The aim of this part is to find the biaxial strain in the (110) plane at which the density of LiInO (P4/mmm) reaches 6.043 g/cm³, to within 0.010 g/cm³, using LDA calculations in SIESTA. Only the settings -1.6, -0.8, 0, +0.8 and +1.6 % were available for the runs.

I started with a run at 0 %, which gives 5.953 g/cm³. Physics gives a clear hint here: stretching a crystal usually lowers its density. With the value too low, the next setting to try was −1.6 %, and it produced 6.048 g/cm³. Since this result lies within the tolerance, the search was complete after two runs.